We search 12 crystals that contain tin for a mean nearest-neighbour distance of 1.94 Å, allowing 0.04 Å. One candidate at a time is calculated with LDA in VASP.

The mean atomic mass of each candidate is already known and is listed below.

<table>
<tr><th>candidate</th><th>structure</th><th>mean atomic mass (u)</th></tr>
<tr><td>CaSn2O5</td><td>Cmcm</td><td>44.69</td></tr>
<tr><td>Hf2SnPbO6</td><td>Amm2</td><td>77.89</td></tr>
<tr><td>NiCuAgSn</td><td>F-43m</td><td>87.20</td></tr>
<tr><td>Ag3Sn</td><td>Fm-3m</td><td>110.58</td></tr>
<tr><td>SnO2</td><td>P6_422</td><td>50.24</td></tr>
<tr><td>TiSnSO2</td><td>Pmm2</td><td>46.13</td></tr>
<tr><td>Ge2SnTe2Se</td><td>P-3m1</td><td>99.69</td></tr>
<tr><td>Ca4Hf3SnO12</td><td>P-1</td><td>50.32</td></tr>
<tr><td>Sr6SnPbO2</td><td>P4/mmm</td><td>88.36</td></tr>
<tr><td>NiAg2Sn</td><td>F-43m</td><td>98.29</td></tr>
<tr><td>TiSnO4</td><td>I4_1md</td><td>38.43</td></tr>
<tr><td>Hf3SnO8</td><td>Amm2</td><td>65.18</td></tr>
</table>

Guide for the search: in earlier results for crystals that contain tin, a higher mean atomic mass mostly came with a larger mean nearest-neighbour distance.

1. First comes Hf2SnPbO6, whose mean nearest-neighbour distance is 2.06 Å.
2. Too high, so we move to a lower mean atomic mass. For Hf3SnO8, with 65.18 u, the result is 2.03 Å.
3. The value exceeds the target. A crystal with a lower mean atomic mass is next, Ca4Hf3SnO12 with 50.32 u, and it gives 2.10 Å.
4. The rule of thumb fails for Ca4Hf3SnO12, whose result moved away from the target. The mean atomic mass is therefore not the only thing that counts. Since the value lies above the target, we take CaSn2O5, whose mean atomic mass is lower at 44.69 u. Its result is 2.05 Å.
5. The result is too high. With a lower mean atomic mass of 38.43 u, TiSnO4 is next and gives 1.95 Å.

This is the crystal sought. It was found after five runs.